### The lattice parameter b of NaYZr2O6 (Amm2) as a function of pressure, and where it meets the target

We want to find the pressure at which NaYZr2O6 (Amm2) has a lattice parameter b of 5.713 Å, within 0.003 Å. The runs are done with PET-OMat-S, using UPET. It is worth stating the constraint explicitly: the only settings available for runs are 0, 1.5, 3 and 6 GPa.

We begin at 0 GPa and obtain 5.737 Å. The value so far is too high. Since pressure usually shortens the lattice parameters, the next setting should lie on the side this indicates, and so we take 3 GPa, which gives 5.702 Å. A linear estimate from the last two runs puts the target at roughly 2.1 GPa. The nearest setting is 1.5 GPa, which gives 5.719 Å. So the search stops short. The results for 1.5 GPa and 3 GPa, which are adjacent settings, bracket the target of 5.713 Å, but neither is close enough. Of the two, 1.5 GPa comes nearer, at 5.719 Å. Drawing a straight line between them, the target would be reached at about 2.0 GPa.